Searching films with (100) faces for a wanted minimum direct gap

Out of 14 films with (100) faces, which one has a minimum direct gap of 0.931 eV (within 0.100 eV)? To find out, we calculated the minimum direct gap for the candidates one after the other, using PBEsol in Quantum ESPRESSO 7.5. The table below lists the mean nearest-neighbour distance of each candidate, taken from earlier calculations.

```
candidate        crystal structure                    film  mean nearest-neighbour distance (Å)
Pb5TeSe2S2(100)               I4mm                   6.5 Å                                 2.74
GeO2(100)                        –  11 Å, O at the surface                                 1.86
In2O3(100)                    Pbcn                  15.9 Å                                 2.11
NbAlO4(100)                   C2/m                   5.8 Å                                 1.84
GaIn4P5(100)                  Imm2                   6.1 Å                                 2.46
AlInO3(100)                   C2/m                   6.3 Å                                 1.85
CdHg4Te5(100)                I-4m2                   6.9 Å                                 2.78
Pb4TeSe2S(100)                C2/m                   7.1 Å                                 2.84
MgCd4Se5(100)                I-4m2                   4.3 Å                                 2.55
KLaTiO4(100)                P4/nmm                   3.8 Å                                 2.06
Zn3SeS2(100)                  Imm2                   9.6 Å                                 2.30
GaTlSe2(100)                I4/mcm                   8.0 Å                                 2.62
GeSnO4(100)                   Cmmm                   6.5 Å                                 1.89
YVO4(100)                 I4_1/amd                   7.1 Å                                 1.79
```

Among films with (100) faces, earlier results show that a smaller minimum direct gap is mostly found where the mean nearest-neighbour distance is larger. This guided our choice. First we calculated YVO4(100): 3.293 eV. The result is too high. GaTlSe2(100), with a mean nearest-neighbour distance of 2.62 Å, is a candidate with a larger mean nearest-neighbour distance, and it gives 0.980 eV. This crystal fits the target of 0.931 eV, and the search ends after two runs.